# Setting the pressure to reach a chosen mean nearest-neighbour distance in Si (diamond)

The task is to set the pressure so that the mean nearest-neighbour distance of Si (diamond) is 2.345 Å, give or take 0.002 Å. We use PBEsol calculations in ABINIT. The runs are limited to 0, 1.5, 3, 4.5 and 6 GPa.

We start at 1.5 GPa. The result is 2.340 Å. It is known that pressure usually brings the atoms closer together. The current value is too low, so the next setting was 0 GPa. This run gave 2.352 Å. Between 0 GPa and 1.5 GPa there is no other setting. The target of 2.345 Å lies between their results, but neither is within the tolerance. The closest is 1.5 GPa, with 2.340 Å. A linear estimate gives about 0.9 GPa.